At which biaxial strain in the (001) plane does the volume per atom of La2AlFeO6 (C2/m) come to 12.320 Å³, within 0.020 Å³? This is answered with calculations in MACE, using MACE-MPA-0. We can run calculations at the following settings only: 0, +1, +2 and +3 %.

The first run is at +1 %. It gives 12.019 Å³. The current value is too low. From physics, stretching a crystal usually gives it more volume. The search therefore moves to +3 %. This run gives 12.332 Å³. This is within the tolerance of the target. The search stops here. If we interpolate between the runs, exactly 12.320 Å³ corresponds to about +2.92 %.